Using PBEsol in VASP 6.6.1, we searched for the strain along [100] under uniaxial stress at which the volume per atom of NaLuC4 (Cm) equalled 14.929 Å³ within 0.010 Å³. Only -2, -1, 0, +1 and +2 % were open to calculation, so the answer had to be chosen from among these values.

The first run, at +2 %, gave 15.112 Å³. At this stage the value was too high. It is known that stretching a crystal usually gives it more volume. The search therefore continued with +1 %, and the result was 15.047 Å³. According to a straight line through the two latest points, the target lay near -0.8 %. A run at -1 %, as close to this as possible, gave 14.929 Å³. This fell within the tolerance, so the search was complete after three runs.